To find out at which biaxial strain in the (110) plane the Fermi velocity of AlPt3 (Cu3Au type) equals 3.90 ×10⁵ m/s within 0.01 ×10⁵ m/s, a series of PBEsol runs was made in VASP 6.6.1. We only have calculations at -1.6, -0.8, 0, +0.8 and +1.6 %, so those are the settings to choose from.

The first run, at 0 %, gives 3.87 ×10⁵ m/s.

The target is higher than that, but one point isn't enough to know which way to go. A run at -1.6 % gives 3.94 ×10⁵ m/s.

Going by a straight line through the last two runs, the target should be at about -0.69 %. Running at the nearest setting, -0.8 %, gives 3.90 ×10⁵ m/s.

It is within the tolerance, so the search is done after three runs.